The target is a mean nearest-neighbour distance of 1.880 Å for V4CN3 (P3m1), to within 0.001 Å. Runs with r2SCAN in VASP at different values of the pressure are used to locate it. The available settings for this search are 0, 1.5, 3 and 4.5 GPa, so the answer has to be taken from these alone.

We begin at 0 GPa, which yields 1.884 Å. With the value too high, the choice of the next setting follows from the fact that pressure usually brings the atoms closer together. Accordingly, 1.5 GPa is tried next, and it yields 1.880 Å. The search is therefore complete after two runs.